# Finding a crystal with a chosen quasiparticle mass enhancement among crystals that contain aluminium

The search looks among 9 crystals that contain aluminium for one with a quasiparticle mass enhancement of 1.41, to within 0.02. Candidates are calculated one after the other with PBEsol+DMFT in w2dynamics. The calculations start from structures that had already been relaxed with r2SCAN. The DMFT results are for the paramagnetic state at 600 K. The following values of maximum lasting d-shell moment come from earlier calculations on the candidates.

```
candidate   structure  max. lasting moment of a d shell (μB)
AlNi2Cu3O6       C2/m                                   1.67
Al4FeOs        Pmc2_1                                   0.48
Hf2Al3Ni         R-3m                                   0.08
Al4RuOs        Pmc2_1                                   0.10
AlGaRh2          R-3m                                   0.06
Ti2AlW         P4/mmm                                   0.11
TiAl3            Pmmm                                   0.17
Li2AlRh         F-43m                                   0.04
TaAlNi2       Heusler                                   0.07
```

In earlier results for crystals that contain aluminium, maximum lasting d-shell moment and quasiparticle mass enhancement have mostly risen together, a larger maximum lasting d-shell moment going with a larger quasiparticle mass enhancement. This helps decide which candidate to try.

First, AlNi2Cu3O6 is calculated. Its quasiparticle mass enhancement is 1.87.

That is too high, so a crystal with a smaller maximum lasting d-shell moment comes next: Al4FeOs, whose maximum lasting d-shell moment is 0.48 μB. It gives 1.45.

Since the value is too high, the search turns to a smaller maximum lasting d-shell moment, choosing Ti2AlW (0.11 μB). It gives 1.10.

To bring the value up, a crystal with a larger maximum lasting d-shell moment is chosen: TiAl3, at 0.17 μB. It gives 1.14.

The search ended without a match. Judging by the results so far and the rule that guided the search, the wanted crystal should have a maximum lasting d-shell moment between 0.17 μB and 0.48 μB, but none of the untried candidates falls in that range. The closest result was that of Al4FeOs, at 1.45.